## Finding the thickness of a film with (100) faces that gives TiAg (P4/nmm) a chosen density of states near the Fermi level

For TiAg (P4/nmm), the question is which thickness of a film with (100) faces brings the density of states near the Fermi level to 0.814 states/eV per atom, within 0.010 states/eV per atom. Runs with PBE in SIESTA 5.4.2 settle it. Calculations are available only at the following settings: 5.8, 7.3, 8.7 and 10.2 Å.

Starting at 8.7 Å, we find 0.891 states/eV per atom. Too high, then. To learn which way the value moves, a second run is made at 10.2 Å, yielding 0.810 states/eV per atom. This is close enough to the target, and no further run is needed.